## Tuning the biaxial strain in its plane to reach a chosen ionisation energy for HfSn3Se6S2 (single layer)

Using PBE0@PBE in GPAW 26.7.0, we searched for the biaxial strain in its plane at which the ionisation energy of HfSn3Se6S2 (single layer) equalled 6.795 eV within 0.010 eV. The calculations started from structures that had been relaxed with PBEsol. Only -1.5, -0.75, 0, +0.75 and +1.5 % were open to calculation, so the answer had to be chosen from among these values.

We began at 0 % and obtained 6.956 eV. The value was too high. Since one run could not tell us the direction, we tried -0.75 % next and obtained 6.883 eV. Drawing a straight line through the last two results, we estimated the target at about -1.65 %. We ran at -1.5 %, the nearest available setting, and obtained 6.799 eV. The value was within the tolerance of the target, which ended the search.